Searching crystals of space group P3m1 that contain nitrogen for a chosen band gap

Which of 8 crystals of space group P3m1 that contain nitrogen has a band gap of 0.78 eV, within 0.10 eV? To answer this, we calculate the band gap with optB88-vdW in CP2K, one candidate at a time. The crystal structures were relaxed beforehand with PBE, a different method from the one used for these values.

We start from the mean atomic mass, which is known for all candidates. It is listed here:

| candidate | mean atomic mass (u) |
|---|---|
| W3Mo5N8 | 71.46 |
| TaNbCN | 74.97 |
| Al4GaBN6 | 22.71 |
| AlGaB2N4 | 21.79 |
| GaInBN3 | 39.56 |
| ScAl4BN6 | 20.64 |
| NbMo2CN2 | 54.14 |
| HfMoCN | 75.11 |

For crystals of space group P3m1 that contain nitrogen, a higher mean atomic mass has mostly gone together with a smaller band gap in earlier results. We use this to decide which candidate to try.

First we calculate HfMoCN and obtain 0.00 eV. As the value falls short of the target, a crystal with a lower mean atomic mass is chosen next. This is W3Mo5N8, at 71.46 u, and the result is 0.00 eV. That is too low, so the next candidate should have a lower mean atomic mass: NbMo2CN2, at 54.14 u. It gives 0.00 eV. Below the target: a lower mean atomic mass is needed, and GaInBN3, at 39.56 u, gives 0.77 eV. This crystal therefore meets the target, and the search stops after four runs.